### Finding a crystal with the right effective hole mass among crystals of four elements

The task is to find, among 14 crystals of four elements, a crystal with an effective hole mass of 0.50 mₑ, to within 0.08 mₑ, calculating one candidate at a time with r2SCAN+D3(BJ)-ATM in the unnamed plane-wave code. Earlier calculations provide the band gap for all of the candidates, collected in this table:

```
candidate    structure  band gap (eV)
BaTiAl2O6          R32          1.879
Ga3InTe2Se2       P3m1          0.598
MgZn4S3O2         Imm2          1.357
Y2TaNbO8            P1          3.204
Ga2Cu2Se3S          C2          0.792
LaAl2BiO6          R32          3.244
K4CdAsP            R3m          1.106
Ga2Cu2SeS3          C2          1.132
SeC2S2N2          Pnma          2.377
TaNbAl2O8           Cm          4.152
NaY2CuS4          Cmcm          1.145
MgZn2Cd3O6        P31m          0.769
LiSiNO          Pca2_1          6.261
La2YAl3O9        P-3m1          3.784
```

So, going by earlier results for crystals of four elements, a larger band gap mostly means a larger effective hole mass, and that is how the candidate is chosen.

The first calculation is for LiSiNO, and the result is 2.10 mₑ.

The result is too high, so a crystal with a smaller band gap comes next: Y2TaNbO8, with a band gap of 3.204 eV. It gives 1.80 mₑ.

The value lies above the target. A crystal with a smaller band gap should help, so MgZn2Cd3O6 (0.769 eV) is next, giving 0.55 mₑ.

With that result, close to 0.50 mₑ, this crystal is the one the search was looking for.